Searching crystals of space group I-4m2 that contain oxygen for a target bulk modulus

The search covers 9 crystals of space group I-4m2 that contain oxygen and seeks a bulk modulus of 191 GPa, within 3 GPa. The bulk modulus of each candidate is calculated separately with PBE in the unnamed plane-wave code.

The table below lists the formation energy of every candidate, taken from earlier calculations.

| candidate | formation energy (eV/atom) |
|---|---|
| Hf2SiSnO8 | −2.686 |
| LuNbSi2O8 | −2.864 |
| LuNbSiGeO8 | −2.569 |
| ZrHfSi2O8 | −3.128 |
| HfTiSi2O8 | −2.935 |
| Ce2SiSnO8 | −2.670 |
| HfSi2SnO8 | −2.588 |
| TiWO4 | −2.364 |
| Sc2AsPO8 | −2.544 |

For crystals of space group I-4m2 that contain oxygen, earlier results indicate that the formation energy and the bulk modulus mostly move in opposite directions: a higher formation energy tends to accompany a smaller value of bulk modulus. The choice of candidates follows this.

The search starts with LuNbSi2O8, whose bulk modulus comes out as 196 GPa. Because the result is too high, Hf2SiSnO8 is calculated next. Its formation energy of −2.686 eV/atom is higher, and it yields 193 GPa. This is the crystal that was looked for, and the search ends.